## Searching among crystals of space group P-43m that contain nitrogen for a wanted degree of spin polarisation near the Fermi level

Among 8 crystals of space group P-43m that contain nitrogen, one with a degree of spin polarisation near the Fermi level of 99 % is wanted. Results within 3 % count as a match. The degree of spin polarisation near the Fermi level comes from PBEsol calculations in VASP, done for one candidate after another.

The mean atomic mass does not need to be calculated. The table lists it for every candidate.

| candidate | mean atomic mass (u) |
|---|---|
| Mg4OsN4 | 38.2 |
| Mg4MnN4 | 23.1 |
| VZn4N4 | 40.9 |
| Co4N | 49.9 |
| Mg4VN4 | 22.7 |
| Mg4ReN4 | 37.7 |
| Mg4MoN4 | 27.7 |
| Fe4N | 47.5 |

Earlier results for crystals of space group P-43m that contain nitrogen show a trend. Those with a higher mean atomic mass mostly have a lower degree of spin polarisation near the Fermi level. We use this to guide the choice.

1. First, Fe4N is calculated. The result is 60 %.
2. The value lies below the target. A crystal with a lower mean atomic mass is therefore next. This is Mg4ReN4, at 37.7 u. The result is 40 %.
3. Against the rule of thumb, Mg4ReN4 moved the result away from the target. This shows that the mean atomic mass is not all that counts. The search is not finished yet. Since the value is too low, the search moves to a lower mean atomic mass. The next candidate is Mg4VN4, with 22.7 u. It gives 99 %.

The target of 99 % is met within the tolerance. The search over crystals took three runs.